**Reaching a target mean nearest-neighbour distance in SiO2 (Fd-3m) by varying the strain along [111] under uniaxial stress**

The aim is to find the strain along [111] under uniaxial stress at which the mean nearest-neighbour distance of SiO2 (Fd-3m) reaches 1.5911 Å, within 0.0005 Å. Calculations with non-SCC DFTB in DFTB+ 25.1 are used to answer this. Only the settings 0, +1.5, +3 and +4.5 % were available for the runs.

Starting from +1.5 %, the first result is 1.5839 Å. At this point the result is too low. It is known that stretching a crystal usually moves its atoms apart. This points the search toward +4.5 %, where the value is 1.5912 Å. This is within the tolerance of the target, so the search ends here.